Which pressure gives RuWO5 (I4mm) a volume per atom of 17.0 Å³, within 0.1 Å³? This is determined with PET-OMat-S in UPET. The settings open to calculation are 0, 1.5, 3 and 6 GPa, and no others.

A first run at 0 GPa yields 17.5 Å³.

The value so far is too high. Since pressure lowers the volume per atom, the next run uses 3 GPa, which gives 17.0 Å³. The result is within the tolerance, and the search stops.